Which of 12 crystals of space group P2/m has a mean nearest-neighbour distance of 3.16 Å, within 0.04 Å? Each candidate is calculated in turn. The calculations use PET-OMAD-S in UPET 0.3.1. The mean atomic mass needs no calculation here. The known values are listed below.

| candidate | mean atomic mass (u) |
|---|---|
| HfSi3O8 | 33 |
| ScGaN2 | 36 |
| AlNiCu2 | 53 |
| MgSn2PbTe4 | 122 |
| Zr2TaNbSi4 | 71 |
| Pb6Te5Se | 163 |
| TaW6Mo | 172 |
| CsKPtC2 | 78 |
| SrCaBrN | 55 |
| TiTa2NbN4 | 70 |
| ScAlIn2N4 | 45 |
| Li2ScTaSe4 | 69 |

Among crystals of space group P2/m, a higher mean atomic mass mostly goes with a larger mean nearest-neighbour distance. Earlier results show this. The choice of candidate follows from it.

A first calculation for Li2ScTaSe4 gives 2.64 Å.

The result is below the target. So a crystal with a higher mean atomic mass comes next: Pb6Te5Se, at 163 u. It yields 3.16 Å.

That is the crystal looked for. No further candidates are needed.